Among 11 films that contain zirconium, a crystal with an ionisation energy of 7.681 eV, within 0.100 eV, is sought. Each ionisation energy comes from a PBEsol calculation in Quantum ESPRESSO, done one candidate after another.

Values of the band gap from earlier calculations are collected below for all candidates.

<table>
<tr><th>candidate</th><th>crystal structure</th><th>film</th><th>band gap (eV)</th></tr>
<tr><td>Sr2ZrTiO6(100)</td><td>I4/m</td><td>5.6 Å</td><td>3.63</td></tr>
<tr><td>ZrHfO4(010)</td><td>P2_1/c</td><td>9.7 Å</td><td>4.11</td></tr>
<tr><td>Sr2ZrHfN4(010)</td><td>C2/m</td><td>5.0 Å</td><td>0.20</td></tr>
<tr><td>ZrNF(001)</td><td>P2_1/c</td><td>7.9 Å</td><td>1.49</td></tr>
<tr><td>Sr2ZrHfO6(100)</td><td>I4/m</td><td>5.7 Å</td><td>3.70</td></tr>
<tr><td>Zr3W2O10(110)</td><td>–</td><td>7 Å, W at the surface</td><td>0.30</td></tr>
<tr><td>Cs2ZrI6(111)</td><td>Fm-3m</td><td>6.7 Å</td><td>1.95</td></tr>
<tr><td>Zr2N2O(001)</td><td>Pnma</td><td>12.6 Å</td><td>1.11</td></tr>
<tr><td>MgZr2O5(001)</td><td>Cmcm</td><td>10.4 Å</td><td>3.80</td></tr>
<tr><td>Zr4HfO10(100)</td><td>I4/m</td><td>8.0 Å</td><td>0.83</td></tr>
<tr><td>ZrSiC2(10-10)</td><td>P6_3mc</td><td>14.2 Å</td><td>0.24</td></tr>
</table>

The choice is guided by earlier results for films that contain zirconium: those with a larger band gap mostly have a higher ionisation energy. For the first candidate, Zr3W2O10(110), the result is 4.948 eV. Sr2ZrTiO6(100) follows, as its band gap of 3.63 eV is larger and the last result was too low. The result is 5.444 eV. Too low. Next comes ZrHfO4(010), whose band gap is larger at 4.11 eV, and it gives 7.672 eV. With the target of 7.681 eV met within the tolerance, this crystal is the one that was looked for.